This entry determines the pressure at which the change in volume per atom of Al (fcc) reaches -4.35 %, within 0.40 %, using PBEsol calculations in Quantum ESPRESSO. The data cover the settings 4, 8, 12 and 16 GPa and no others.

Starting at 16 GPa yields -13.14 %. Too low a value at the very first setting, which lies at one end of the range, leaves settings on one side only. Of these, 8 GPa is tried next and gives -7.74 %. Drawing a straight line through the two latest results puts the target near 3.0 GPa. At 4 GPa, the nearest setting, the result is -4.29 %. With that, the result lies within the tolerance, and the search stops after three runs.